Adjusting biaxial strain in the (001) plane to reach a set mean nearest-neighbour distance for SiO2 (C2/c)

This report covers a search for the biaxial strain in the (001) plane that gives SiO2 (C2/c) a mean nearest-neighbour distance of 1.6166 Å within 0.0004 Å, based on r2SCAN calculations in VASP 6.6.1. The available settings are limited to 0, +0.75, +1.5 and +2.25 %, and no runs are possible in between.

The first run, at 0 %, gives 1.6111 Å. Status: the value is too low. It is known that stretching a crystal usually moves its atoms apart. Setting +1.5 % lies on the side this indicates, and its result is 1.6165 Å. This is within tolerance of the target, and the search ends.